### Finding the share of Hg replaced by Zn that gives HgTe (zinc blende) the wanted lattice parameter a

Task: find the share of Hg replaced by Zn at which the lattice parameter a of HgTe (zinc blende) reaches 6.518 Å, within 0.020 Å. Each trial is a PBEsol calculation in GPAW 26.7.0. Runs can only be set up at the following settings: 0, 25, 50, 75 and 100 %.

At 75 %, the first run gives 6.166 Å. At this point the result is too low, but one run cannot show the direction. A second run at 50 % yields 6.278 Å. Since the last step did not go far enough, we continue to 0 % and get 6.510 Å. That is close enough to 6.518 Å to lie within the tolerance, so the search stops after three runs.